We have 8 crystals of three elements and want one whose Fermi velocity is 2.8 ×10⁵ m/s, give or take 0.1 ×10⁵ m/s. We calculate the Fermi velocity for one candidate after another with revPBE in ABINIT 10.8.3. The geometry comes from another method: we relax each crystal structure with PBEsol before computing anything else. We start with what we have, the mean atomic mass of every candidate:

```
candidate,structure,mean atomic mass (u)
Co2IN,P-4m2,65
TiMoN2,P-6m2,43
TiTaAl2,Pmmm,71
TiTaSi2,P-6m2,71
MgCuO2,P-6m2,30
TiAl2W,Pmmm,71
TiMoH,Amm2,48
AlHgO2,R-3m,65
```

We lean on a trend from earlier results. In crystals of three elements, the ones with a higher mean atomic mass mostly show a higher Fermi velocity, and that tells us where to look. The first candidate is TiTaAl2, which gives 4.2 ×10⁵ m/s. That lands too high. We choose TiMoH, which has a lower mean atomic mass of 48 u, and get 4.1 ×10⁵ m/s. That is too high, so we pick a crystal with a lower mean atomic mass: MgCuO2, at 30 u, which gives 2.9 ×10⁵ m/s. So MgCuO2 is our answer, with 2.9 ×10⁵ m/s. It takes three runs to get there.